We look for a crystal with an electron affinity of 3.18 eV, within 0.05 eV. There are 11 films with (11-20) faces that contain sulfur to choose from. Each candidate is calculated on its own, with r2SCAN in the unnamed plane-wave code.

The table below shows the band gap for each candidate. These values come from earlier calculations.

```
candidate           crystal structure                   film  band gap (eV)
MgZn4SeS4(11-20)                  R3m                  3.9 Å           3.17
Be4CdSe2S3(11-20)                 R3m                  7.2 Å           3.15
HgGeS(11-20)                     P3m1                  8.9 Å           0.87
ZnS(11-20)                   wurtzite                  7.7 Å           3.25
CdS(11-20)                   wurtzite                  8.4 Å           2.29
Zn2Cd2SeS3(11-20)                 R3m                 10.0 Å           2.13
Zn2Cd3Se2S3(11-20)                R3m                  4.0 Å           2.62
InCdSbS(11-20)                    R3m                  6.6 Å           1.45
Hg2SeS(11-20)                    P3m1                  8.5 Å           1.07
Zn4SeS3(11-20)                   P3m1                  7.7 Å           3.06
Zn3CdS4(11-20)                      –  8 Å, S at the surface           2.77
```

This rule holds for films with (11-20) faces that contain sulfur in earlier results: if the band gap is larger, the electron affinity is mostly smaller. It guides the search.

Candidate 1 is Zn2Cd2SeS3(11-20). We get an electron affinity of 3.98 eV.

Too high. We move to a larger band gap and choose ZnS(11-20), whose band gap is 3.25 eV. The result is 3.21 eV.

This value is close enough to 3.18 eV. We have found our crystal.